We search 8 crystals that contain zinc for one with a maximum zone-centre phonon frequency without LO shift of 183 cm⁻¹, within 4 cm⁻¹, and calculate each candidate in turn with PET-OMat-S in UPET. We start from the volume per atom of each candidate, which earlier calculations provide. These values appear in the table below.

```json
[
  {"candidate": "Mg3ZnO4", "structure": "C2/m", "volume per atom (Å³)": 9.779},
  {"candidate": "Mg2Zn2TeSe3", "structure": "Fmm2", "volume per atom (Å³)": 26.849},
  {"candidate": "MnZnCdSe3", "structure": "Imm2", "volume per atom (Å³)": 26.290},
  {"candidate": "MnZnGe", "structure": "P4/nmm", "volume per atom (Å³)": 14.841},
  {"candidate": "Zn2Cu5", "structure": "R-3m", "volume per atom (Å³)": 12.476},
  {"candidate": "ZnAl6Hg", "structure": "P4/mmm", "volume per atom (Å³)": 17.494},
  {"candidate": "ZnSnTe2", "structure": "P6_3mc", "volume per atom (Å³)": 37.235},
  {"candidate": "ZnHg2Te3", "structure": "C2", "volume per atom (Å³)": 31.770}
]
```

For crystals that contain zinc, earlier results link a larger volume per atom to a lower maximum zone-centre phonon frequency without LO shift in most cases, and we pick candidates accordingly. Our first calculation, for MnZnGe, yields 267 cm⁻¹. Since the value is too high, we try MnZnCdSe3, which has a larger volume per atom (26.290 Å³). It gives 214 cm⁻¹. From the last two points, a straight line gave about 32.987 Å³ for the volume per atom at the target. ZnHg2Te3, with 31.770 Å³, was nearest among those left and gave 182 cm⁻¹. This crystal matches the target of 183 cm⁻¹, and the search ends.